## Finding the strain along [001] under uniaxial stress that gives GaInN2 (P-4m2) a target band gap

I want the strain along [001] under uniaxial stress at which the band gap of GaInN2 (P-4m2) reaches 0.15 eV, within 0.01 eV. I calculate it with PBEsol in Elk. Only 0, +1.5, +3 and +4.5 % can be computed, so I stay with those.

I start at 0 %. It gives 0.30 eV.

I started at one end of the available settings and the value was too high. Every remaining setting lies on one side. With +1.5 % the value is 0.25 eV.

Drawing a straight line through the last two results, I expect the target at about +4.5 %. At +4.5 %, the nearest setting, the result is 0.15 eV.

That meets the target of 0.15 eV, and I end the search.